The search determines the pressure at which the volume per atom of Ta2Mo2O11 (R-3m) reaches 14.1 Å³ to within 0.1 Å³, using PBE+D3(BJ) calculations in the unnamed plane-wave code. Values exist only at 0, 2, 4 and 8 GPa, with no intermediate settings.

Run one, at 8 GPa, gives 13.2 Å³. The value so far is too low. Since pressure lowers the volume per atom, the next run uses 2 GPa, which gives 14.9 Å³.

A straight line through the last two runs reaches the target at about 4.8 GPa, and the nearest available setting, 4 GPa, gives 14.2 Å³. The result matches the target of 14.1 Å³ within the tolerance, so the search ends after three runs.